Setting the volume per atom of AlGa2As3 (I-4m2) by strain along [110] under uniaxial stress

Task: find the strain along [110] under uniaxial stress at which the volume per atom of AlGa2As3 (I-4m2) reaches 23.46 Å³, within 0.01 Å³. Calculations use TPSS in VASP 6.6.1. The calculations cover 0, +1, +2 and +3 %. No other settings are available.

Run 1 at +1 % gives 23.37 Å³.

The last result was too low. The next step follows because stretching a crystal usually gives it more volume. It is +3 %, which gives 23.56 Å³.

A straight line through the last two runs reaches the target at about +1.9 %. The nearest available setting is +2 %. It gives 23.46 Å³.

This falls within the tolerance, and the search is done.